This search covers 9 crystals of space group R3m. The goal is a minimum direct gap of 1.585 eV, within 0.080 eV. Candidates are calculated one at a time with mBEEF in VASP.

For each candidate, the formation energy is already known from previous calculations. The table collects them.

```
candidate  formation energy (eV/atom)
YScIn2N4                       -0.881
ScGaIn2N4                      -0.399
Ca2AuN                         -0.841
ZnAlSbS                        -0.523
KNbO3                          -2.796
ZnAlPS                         -0.842
Ba2AuN                         -0.713
GaAlP2                         -0.620
ScAlIn2N4                      -0.666
```

We know something about crystals of space group R3m from earlier results. When their formation energy rises, their minimum direct gap mostly falls. So a candidate with a higher formation energy likely has a smaller minimum direct gap. First comes ScAlIn2N4. The calculated minimum direct gap is 2.068 eV. This is too high. So we pick a crystal with a higher formation energy: ScGaIn2N4, with -0.399 eV/atom. It gives 1.614 eV. The tolerance is met. We have found the crystal we were looking for.